For Ga2AsP (P-4m2), we look for the biaxial strain in the (001) plane that brings the density to 4.809 g/cm³, within 0.010 g/cm³. Each run uses PET-OMat-S+D3(BJ) in UPET. Here the calculations cover -4.5, -3, -1.5 and 0 % and no other settings.

We start at 0 % and get 4.735 g/cm³. Right now we are too low. Here the physics helps: stretching a crystal usually lowers its density. That points us to -1.5 %, which gives 4.813 g/cm³. That is within the tolerance, so we stop here after two runs.